### Finding a crystal with a chosen minimum optical phonon frequency among crystals of space group Imm2

The question is which of 14 crystals of space group Imm2 reaches a minimum optical phonon frequency of 139.8 cm⁻¹, to within 4.0 cm⁻¹. Each candidate is calculated in turn using SevenNet-0+D3(BJ) in SevenNet. The bulk modulus of each candidate is known from earlier calculations and is listed in the table below.

```
candidate  bulk modulus (GPa)
Be2HgSeS2                  63
Mg2HgSeS2                  52
Hf2SiGeO8                 212
ZnCd2O3                   111
Hf2SiSnO8                 212
Al5Sb4As                   58
AlInCu2O4                 148
Ti2SiGeO8                 238
Cd2HgSeS2                  54
TaNbN2                    340
TaNbP2                    213
Zn5SeS4                    74
Mg5SeS4                    55
GaIn6As6P                  53
```

For crystals of space group Imm2, earlier results show that a higher bulk modulus mostly goes with a higher minimum optical phonon frequency, and the choice of candidates followed this trend.

We start with Hf2SiGeO8, which gives a minimum optical phonon frequency of 83.9 cm⁻¹. The result is below the target, so we choose a crystal with a higher bulk modulus, namely TaNbN2 (340 GPa). It gives 137.4 cm⁻¹. The search stopped here, since this crystal gives the required value within the tolerance.